## Screening crystals of space group Imm2 that contain selenium for a target volume per atom

This search looks for a volume per atom of 33.338 Å³, within 0.600 Å³, among 14 crystals of space group Imm2 that contain selenium. Each candidate is calculated in turn, using PET-MAD-S 1.6 in UPET 0.3.1. The table lists the mean atomic mass of each candidate. These values are already known.

| candidate | mean atomic mass (u) |
|---|---|
| Nb2GeSe | 84.35 |
| GeBi2Te2Se2 | 129.10 |
| Zn3TeSeS | 72.46 |
| GeBi2Te3Se | 136.05 |
| Be3CdHgSe5 | 73.49 |
| Hg3Se2S | 131.96 |
| Hf2SeS | 117.00 |
| Ti2SeS | 51.69 |
| Cd4PbSe5 | 105.17 |
| Zn5SeS4 | 53.41 |
| Cd2HgTe2Se | 126.60 |
| Zr2SeS | 73.37 |
| Mg2Zn3Te4Se | 83.41 |
| Au2SnSe3 | 124.93 |

Among crystals of space group Imm2 that contain selenium, a higher mean atomic mass mostly goes with a larger volume per atom. Earlier results show this, and the search uses it.

1. Candidate 1 is Zn5SeS4, with a result of 20.180 Å³.
2. The result is below the target. Next is Hf2SeS, whose mean atomic mass is higher, at 117.00 u. It gives 18.147 Å³.
3. Against the rule of thumb, Hf2SeS moved away from the target. Other factors than mean atomic mass matter too. We go on. To bring the value up, I chose GeBi2Te3Se, whose mean atomic mass is higher at 136.05 u. Its result was 33.363 Å³.

This crystal meets the target of 33.338 Å³. The search ends here.